# Search over biaxial strain in the (001) plane for a wanted volume per atom of NiPtSiGe (Pm)

Using UPET with PET-OMat-S, the search determines the biaxial strain in the (001) plane at which the volume per atom of NiPtSiGe (Pm) equals 14.73 Å³, within a tolerance of 0.03 Å³. Runs are possible only at the following settings: -1.5, 0, +1.5 and +3 %.

The search begins at -1.5 %, where the calculation gives 14.35 Å³. The value obtained so far is too low. Because stretching a crystal usually gives it more volume, the search moves to 0 %, which gives 14.54 Å³. A linear estimate based on the last two runs gives about +1.5 %, and the run at the nearest available setting, +1.5 %, results in 14.73 Å³. Since the result falls inside the tolerance, the search is complete after three runs.